### The strain along [1-100] under uniaxial stress at which Si7Ge5 (P3m1) reaches the wanted uniaxial stress

The question was at which strain along [1-100] under uniaxial stress the uniaxial stress of Si7Ge5 (P3m1) reaches 2.777 GPa, to within 0.300 GPa. I've tried to answer it with Tersoff calculations in LAMMPS. I should mention that I'm limited to -2, -1, +1 and +2 %, and runs at any other setting aren't possible.

Starting at +1 %, I obtained 1.435 GPa. Because more stretching needs more tensile stress, a value that is too low tells you which side of the range to search. I therefore went to +2 % and got 2.850 GPa. That falls within the tolerance, so no further runs were needed. Exactly 2.777 GPa would, by interpolation between the runs, correspond to about +1.95 %.